The question was which of 16 films with (110) faces reaches an electron affinity of 2.615 eV within 0.100 eV, and we answered it by calculating one candidate at a time with PBE0@PBE in GPAW 26.7.0. All structures were relaxed with PBEsol before these calculations.

The band gap of every candidate is available from earlier calculations and is collected here.

```
candidate       crystal structure                     film  band gap (eV)
GaP(110)              zinc blende                    9.6 Å          2.227
BaZnF4(110)                Cmc2_1                    4.0 Å          8.089
CdS(110)              zinc blende                   12.5 Å          3.149
Si3Ge2(110)                  C2/m          7.7 Å, H-capped          2.804
MgO(110)                rock salt                   17.9 Å          4.472
ZnTe(110)             zinc blende                    4.3 Å          3.957
GaN(110)              zinc blende                    6.4 Å          3.527
RbBr(110)               CsCl type                   11.5 Å          5.592
Al7Sb2As5(110)                  –  14 Å, Sb at the surface          1.491
MgSiN2(110)                 I-42d                    8.1 Å          4.564
AlP(110)              zinc blende                   17.4 Å          2.467
Mg2CdO3(110)               I4/mmm                    6.7 Å          3.563
ZnSe2(110)                   Pa-3                    4.4 Å          2.709
SiC(110)              zinc blende          9.2 Å, H-capped          3.626
K2PtCl6(110)                Fm-3m                    3.4 Å          4.487
Si2N2O(110)                Cmc2_1                    9.4 Å          5.915
```

Since films with (110) faces with a larger band gap have mostly shown a smaller electron affinity in earlier results, the candidates are chosen with this in mind. We started with BaZnF4(110), which gives 1.174 eV. As this falls short of the target, we moved to Si2N2O(110), a crystal with a smaller band gap (5.915 eV), which gives 2.172 eV. The last two results, taken on a straight line, call for a band gap near 4.950 eV, and the best match remaining, MgSiN2(110) with 4.564 eV, gives 2.053 eV. The outcome for MgSiN2(110) runs against the rule of thumb, showing that the band gap does not account for everything. The search continued. Since the result is too low, we chose SiC(110), whose band gap is smaller at 3.626 eV, and obtained 2.452 eV. A straight line through the last two results puts the target at a band gap of about 3.243 eV. Of the remaining candidates, CdS(110) (3.149 eV) comes nearest, and it gives 3.871 eV. A linear estimate from the last two results points to a band gap of about 3.571 eV. Among those left, Mg2CdO3(110) (3.563 eV) is closest, with a result of 2.550 eV. With this the target of 2.615 eV is met within the tolerance, and this crystal is the answer.